Finding the biaxial strain in the (0001) plane at which Pd2TeSe (P-6m2) reaches a target volume per atom

Which biaxial strain in the (0001) plane gives Pd2TeSe (P-6m2) a volume per atom of 20.282 Å³? We accept results within 0.040 Å³. The calculations use VASP with PBE. The choice is limited to -2, -1, 0, +1 and +2 %. A run at a setting in between is not possible.

We start at +2 %. The result is 20.859 Å³. With the value too high, and knowing that stretching a crystal usually gives it more volume, we choose +1 %. This run gives 20.643 Å³.

Fit a straight line to the last two points. It predicts the target at about -0.7 %. So we try -1 %, which gives 20.262 Å³. We have reached the target. The setting is -1 %, and the value is 20.262 Å³.